# Finding the strain along [0001] under uniaxial stress that gives MoSiC2 (P3m1) a target Fermi velocity

We run Elk 10.4.9 with LDA at several values of the strain along [0001] under uniaxial stress until the Fermi velocity of MoSiC2 (P3m1) lies within 0.02 ×10⁵ m/s of 3.66 ×10⁵ m/s. The structures come from a prior relaxation with r2SCAN. The setup permits runs at -1.5, 0, +1.5 and +3 %. No intermediate or further settings enter the calculation.

At -1.5 %, the first calculation yields 3.29 ×10⁵ m/s. The value from the first run is too low. That run used an extreme setting, so the search moves to the one side left open and tries +1.5 %. The result is 3.54 ×10⁵ m/s. A straight line through the last two runs reaches the target at about +2.9 %. The nearest available setting is +3 %, and it gives 3.66 ×10⁵ m/s. This lies within the tolerance, and the search ends after three runs.